## The formation energy of crystals of four elements: finding a suitable crystal

Among 10 crystals of four elements, we seek one whose formation energy is -0.933 eV/atom, to within 0.090 eV/atom. Each candidate is calculated in turn with r2SCAN, using VASP. For each candidate, the mean nearest-neighbour distance has already been calculated. The table gives these values.

| candidate | structure | mean nearest-neighbour distance (Å) |
|---|---|---|
| Hf2InCuO6 | R3 | 2.04 |
| NaCaBO3 | C2/c | 1.73 |
| LaLu2AlO6 | Pmn2_1 | 1.99 |
| Zr2HfW3N6 | P3 | 2.10 |
| VMn3Al2B4 | Cm | 2.00 |
| TiSn2Pb3O9 | Pm | 2.07 |
| Li7Mn4RhO12 | C2 | 1.96 |
| Cu2HgPbTe4 | I-42m | 2.66 |
| Hf2Cr3CN4 | R-3m | 2.17 |
| Sc3Al2InN6 | C2 | 2.13 |

The choice is guided by a tendency seen in earlier results for crystals of four elements: a larger mean nearest-neighbour distance mostly goes with a higher formation energy. Starting with TiSn2Pb3O9, we obtain -1.926 eV/atom. This is too low, so a crystal with a larger mean nearest-neighbour distance is taken next: Hf2Cr3CN4, with a mean nearest-neighbour distance of 2.17 Å. It gives -1.070 eV/atom. The value lies below the target, which points to a crystal with a larger mean nearest-neighbour distance. For Cu2HgPbTe4, with 2.66 Å, the result is -0.161 eV/atom. The closest result of the search was -1.070 eV/atom, obtained for Hf2Cr3CN4. It does not complete the exercise, however. The rule applied throughout, combined with the results so far, confines the wanted mean nearest-neighbour distance to the interval from 2.17 Å to 2.66 Å, and no untried candidate has a value there. After three runs, the search is ended without a crystal being found.